**Search among crystals that contain germanium for a target minimum direct gap**

The task is to find which of 10 crystals that contain germanium has a minimum direct gap of 2.52 eV, within 0.09 eV. The minimum direct gap is calculated for one candidate at a time with r2SCAN in VASP.

Values of formation energy for each candidate, from earlier calculations, are listed below.

```
candidate   structure  formation energy (eV/atom)
NaAgGeS3         P2_1                     -0.6411
HfGe3O8         P-42m                     -2.1668
MgGeN2         Pna2_1                     -0.7818
ZrHf2GeO8        Cmmm                     -3.2912
Mg2CdGeO4          Cm                     -1.7837
CsGeI3            R3m                     -1.0823
MgBeGe2As4        I-4                     -0.2685
SiGeSn4N8          Pm                     -0.0721
Sr2HfGeO6       Fm-3m                     -3.1521
CdCu2GeSe4        I-4                     -0.4064
```

For crystals that contain germanium, earlier results indicate that a higher formation energy mostly goes with a smaller minimum direct gap. The next candidate is chosen on this basis. Starting with MgBeGe2As4, the result is 1.12 eV. Too low. Moving to a lower formation energy, the next run is CsGeI3 (formation energy -1.0823 eV/atom), with a result of 1.08 eV. CsGeI3 moved the result away from the target. The formation energy is evidently an incomplete guide, and the search continues. Since the value is below the target, HfGe3O8 is chosen next for its lower formation energy of -2.1668 eV/atom. It yields 2.55 eV. This meets the target of 2.52 eV, so the search ends with this crystal after three runs.